This section looks at the strain normal to the plane of SiGeO4 (I4_1md). We look for the biaxial strain in the (001) plane where it equals -1.48 %, within 0.20 %. All runs use PBEsol in the unnamed code. Only the following settings are possible for the runs: -3, -1.5, +1.5 and +3 %.

At -1.5 %, the first run gives 0.90 %.

The value so far is too high. We know that a crystal that is stretched in a plane usually gets thinner across it. So the next run used +3 %. It gave -1.51 %.

This result is within the tolerance. The search took two runs in total.

By interpolation between the runs, the exact target of -1.48 % lies at about +2.94 %.